# Matching a wanted density within crystals that contain phosphorus

The goal is a crystal with a density of 4.520 g/cm³. A deviation of up to 0.080 g/cm³ is accepted. There are 9 crystals that contain phosphorus to choose from. We calculate them one by one with RPBE in VASP. The known mean atomic mass of the candidates is as follows.

| candidate | mean atomic mass (u) |
|---|---|
| BPO4 (I-4) | 17.6 |
| AlP (zinc blende) | 29.0 |
| GaP (R-3m) | 50.3 |
| InP (wurtzite) | 72.9 |
| InP (rock salt) | 72.9 |
| GaP (wurtzite) | 50.3 |
| SrMn2P2 (P-3m1) | 51.9 |
| BP (zinc blende) | 20.9 |
| AlP (CsCl type) | 29.0 |

In earlier results for crystals that contain phosphorus, the mean atomic mass and the density mostly rise together. A higher mean atomic mass thus points to a higher density. This guides the choice.

The first candidate is BP. Its density comes out at 2.906 g/cm³.

Since the result is too low, SrMn2P2 comes next. Its mean atomic mass of 51.9 u is higher. The calculation gives 4.518 g/cm³.

This meets the target of 4.520 g/cm³, so the search ends here.